The task is to set the pressure so that the density of Hf2TiVO8 (Pmm2) is 6.647 g/cm³, give or take 0.008 g/cm³. We use PBEsol calculations in VASP 6.6.1. The runs are limited to 0, 1.5, 3 and 4.5 GPa.

The first result, at 0 GPa, is 6.541 g/cm³. The result was too low, so the setting had to change. From physics, pressure raises the density. This points to 3 GPa, which gave 6.651 g/cm³. That is close enough to the target of 6.647 g/cm³. The search stops here.